**Finding the biaxial strain in the (001) plane at which Co2Pd3Si10 (I4/mmm) has the required volume per atom**

At which biaxial strain in the (001) plane does the volume per atom of Co2Pd3Si10 (I4/mmm) reach 14.212 Å³, within 0.010 Å³? This is answered with PBEsol calculations in the unnamed plane-wave code. Calculations can be carried out only at the following settings: -1.6, -0.8, 0, +0.8 and +1.6 %.

A first run at 0 % yields 14.320 Å³.

Because stretching a crystal usually gives it more volume, a value that is too high indicates which side to search next. The choice is -1.6 %, giving 14.207 Å³.

The target of 14.212 Å³ is met at -1.6 %, with 14.207 Å³, after two runs.

By interpolation, the setting for exactly 14.212 Å³ is about -1.529 %.